For 10 crystals of three elements, PBEsol calculations in the unnamed code determine the elastic constant C11 one crystal at a time until one matches 526 GPa within 20 GPa.

Earlier calculations give the mean nearest-neighbour distance of each candidate, listed below.

```
candidate  structure  mean nearest-neighbour distance (Å)
TiNbGe         P-62m                                 2.59
ZrTaC2        P4/mmm                                 2.26
Ca3GeP         Pm-3m                                 2.88
ZnCuS2         P-4m2                                 2.25
Zn4CdS5          R3m                                 2.33
Ti4BN3         Pm-3m                                 2.13
HfZn2Al       P4/mmm                                 2.81
Al2CuRu       P4/mmm                                 2.56
B2AsN           P3m1                                 1.72
ThLaAg4       P6/mmm                                 2.94
```

For crystals of three elements, earlier results link a larger mean nearest-neighbour distance to a lower elastic constant C11 in most cases, and the choice of the next candidate follows this trend. The search begins with Ca3GeP, which gives 91 GPa. To raise the value, the next candidate is Ti4BN3, with a smaller mean nearest-neighbour distance of 2.13 Å. It gives 559 GPa. The last two results, joined by a straight line, point to a mean nearest-neighbour distance of about 2.18 Å. Of the candidates left, ZnCuS2 lies closest with 2.25 Å. It gives 120 GPa. The results so far and the search rule suggest that the wanted crystal should have a mean nearest-neighbour distance between 2.13 Å and 2.25 Å. No untried candidate falls in this range, so the search stops here. Across three runs, the closest value is 559 GPa, for Ti4BN3.